### Screening point defects in crystals that contain molybdenum for their maximum gap near the Fermi level

Using optB88-vdW in CP2K, we calculate the maximum gap near the Fermi level of 10 point defects in crystals that contain molybdenum one by one until a value of 0.455 eV, within 0.020 eV, is found. The following table gives the change in volume per atom for each candidate. All values come from earlier calculations.

\begin{tabular}{lrrr}
\hline
candidate & crystal structure & defect & change in volume (\%) \\
\hline
WMoTeSe3 & Cm & Sb-doped, cell of 24 atoms & 1.240 \\
Mo4Se5S3 & Cm & 10\% P & -1.356 \\
MoTeSe & P-6m2 & 12.5\% As, −0.75\% biaxial strain in the (0001) plane & -1.310 \\
Mo2SeS3 & P3m1 & Cl-doped, cell of 24 atoms & -1.033 \\
MoS2 & P6\_3/mmc & 12.5\% Nb, +1\% biaxial strain in the (0001) plane & -1.012 \\
WMoSe3S & P3m1 & Br-doped, cell of 36 atoms & -0.173 \\
WMo3Se3S5 & Pm & Cl-doped, cell of 24 atoms & 0.239 \\
WMoS4 & Pmmn & 25\% Al & 0.823 \\
W3MoTe2Se6 & Pmm2 & Sb-doped, cell of 24 atoms & -0.005 \\
WMoSe4 & P-6m2 & 6.25\% Sb & 1.653 \\
\hline
\end{tabular}

We know from earlier results that, within point defects in crystals that contain molybdenum, a larger change in volume per atom usually comes with a larger maximum gap near the Fermi level, and we let this guide the choice.

1. We begin with MoS2 with 12.5% Nb, whose maximum gap near the Fermi level comes out at 0.816 eV.
2. To bring the value down, the next candidate is Mo4Se5S3 with 10% P, with a smaller change in volume per atom, namely −1.356 %. Its result is 0.406 eV.
3. The linear estimate from the last two results is a change in volume per atom of about −1.315 %. Among the remaining crystals, MoTeSe with 12.5% As, with −1.310 %, is nearest, and its value is 0.449 eV.

This value lies within the tolerance of the target, so this crystal is the one we were looking for.